### Finding the pressure for a target lattice parameter a in K3Bi (P6_3/mmc)

This search concerns K3Bi (P6_3/mmc) and its lattice parameter a. The target is 5.7817 Å, with a tolerance of 0.0200 Å. The setting to vary is the pressure, and the runs use r2SCAN in VASP 6.6.1. Calculations are available only at 0, 1, 2 and 4 GPa.

A first calculation at 0 GPa yields 6.1740 Å. The last value was too high. It is known that pressure usually shortens the lattice parameters. We therefore try 1 GPa. With this setting the result is 6.0355 Å.

A linear estimate from the last two runs puts the target near 2.8 GPa. The closest setting that can be used is 2 GPa. The run there gives 5.9312 Å. The last two runs define a straight line. That line meets the target at about 3.4 GPa. The next run is at the nearest available setting, 4 GPa, and gives 5.7772 Å. This is within the tolerance of the target. The search stops here.